Calculations with PBEsol in VASP 6.6.1 were used to find the biaxial strain in the (001) plane that brings the volume per atom of Ba2SrTi3O9 (Cmmm) to 12.319 Å³ within 0.030 Å³. Calculations are available only at -2, -1, 0, +1 and +2 %.

A first run was made at +2 %. It gives 12.635 Å³. Because stretching a crystal usually gives it more volume and the present value is too high, setting 0 % was taken next. It gave 12.298 Å³. This value lies within the tolerance of the target, and the search stops here. The setting that would give exactly 12.319 Å³, interpolated between the runs, is about +0.12 %.